### Hydrogen interstitials in crystals that contain carbon with a chosen defect formation energy

Which of these 15 hydrogen interstitials in crystals that contain carbon has a defect formation energy of -0.74 eV, within 0.10 eV? Each candidate is calculated in turn, with r2SCAN in the unnamed plane-wave code. From earlier calculations, the maximum shift of a host atom is known for every candidate. It is listed below.

```
candidate   crystal structure                                                                    defect  max. shift of a host atom (Å)
GeSiC2                   P3m1                                          H interstitial, cell of 37 atoms                            0.4
Nb2Cr2CN               P2_1/m                                          H interstitial, cell of 25 atoms                            0.1
Zr2SiC                 Pmc2_1                                          H interstitial, cell of 33 atoms                            0.1
Si4SnC5                  P3m1                                          H interstitial, cell of 41 atoms                            0.3
CaB3C3                    R3m                                          H interstitial, cell of 29 atoms                            0.6
ScC                 rock salt                                          H interstitial, cell of 55 atoms                            0.1
Hf2Ti4C3N3                 Cm                                          H interstitial, cell of 25 atoms                            0.1
GeC                      Imm2                                          H interstitial, cell of 31 atoms                            0.2
Hf6C5                    C2/m                                          H interstitial, cell of 34 atoms                            0.0
W5Mo2C7                    Cm                                          H interstitial, cell of 43 atoms                            0.1
Ti6AlSiC4               P-6m2                                          H interstitial, cell of 49 atoms                            0.2
Nb2C                CdI2 type  H interstitial, −1% biaxial strain in the (0001) plane, cell of 28 atoms                            0.0
TaNbCN                   Pmm2                                          H interstitial, cell of 33 atoms                            0.0
TaNb2C3                  P2/m                                          H interstitial, cell of 25 atoms                            0.2
Si5GeC4                   I-4                                          H interstitial, cell of 41 atoms                            0.7
```

For hydrogen interstitials in crystals that contain carbon, a larger maximum shift of a host atom mostly goes with a higher defect formation energy. We use this to pick the next candidate.

The first candidate is the H interstitial in Si5GeC4. Its defect formation energy comes out at 2.02 eV. The last result is too high. So a crystal with a smaller maximum shift of a host atom is next: the H interstitial in GeC, with 0.2 Å. It gives -0.13 eV. Too high. Next comes a crystal with a smaller maximum shift of a host atom, the H interstitial in Nb2Cr2CN (0.1 Å). Result: 0.12 eV. For the H interstitial in Nb2Cr2CN the value went the wrong way. The rule of thumb failed here. The maximum shift of a host atom is not the only factor. The search continues. Since the result is too high, the next candidate has a smaller maximum shift of a host atom. This is the H interstitial in Hf6C5, with 0.0 Å. Its result: -0.70 eV. The result is within the tolerance. The search ends with this crystal.